Tuning the band gap of MoTe2 (single layer) by share of Te replaced by Se

The target is a band gap of 1.40 eV for MoTe2 (single layer), with an accepted deviation of 0.02 eV. The required share of Te replaced by Se is found from a series of WC calculations in Quantum ESPRESSO. Runs are possible at the following settings only: 0, 33.3, 66.7, 83.3 and 100 %.

A first calculation at 0 % yields 1.17 eV. The first run was made at the extreme setting of the range, and the value obtained there was too low. Only settings on one side remain, so 33.3 % is run next. It gives 1.27 eV.

A straight line through the last two runs reaches the target at about 77 %. The nearest available setting, 83.3 %, is used next and gives 1.44 eV. The last two runs are joined by a straight line, which meets the target at roughly 72 %. A run at 66.7 %, the nearest available setting, yields 1.39 eV. This result is accepted as within the tolerance, and the search is concluded.